**Selecting from crystals of space group P4/mmm that contain palladium by net spin moment per atom**

Among 10 crystals of space group P4/mmm that contain palladium, which has a net spin moment per atom of 0.639 μB, within 0.070 μB? We calculate the net spin moment per atom for one candidate after another with PBE in GPAW.

For each candidate, the density of states near the Fermi level from earlier calculations is:

| candidate | DOS within 0.2 eV of the Fermi level (states/eV per atom) |
|---|---|
| Mn2PdIr | 0.75 |
| NiAu2Pd | 1.16 |
| FePd | 0.69 |
| MnFe2Pd3 | 0.71 |
| Fe3Co2Pd | 0.67 |
| Mn2CoPd | 0.50 |
| Fe3Pd2Pt | 0.66 |
| NiPd | 1.65 |
| FeAuPd6 | 0.97 |
| FeAgPd6 | 1.01 |

Among crystals of space group P4/mmm that contain palladium, a higher density of states near the Fermi level mostly goes with a smaller net spin moment per atom, according to earlier results. The search uses this rule.

The first candidate is NiAu2Pd. Its net spin moment per atom comes out as 0.133 μB. The result falls short of the target. We therefore choose FeAuPd6, whose density of states near the Fermi level is lower (0.97 states/eV per atom), and obtain 0.611 μB. The condition is satisfied, and the search is complete after two runs.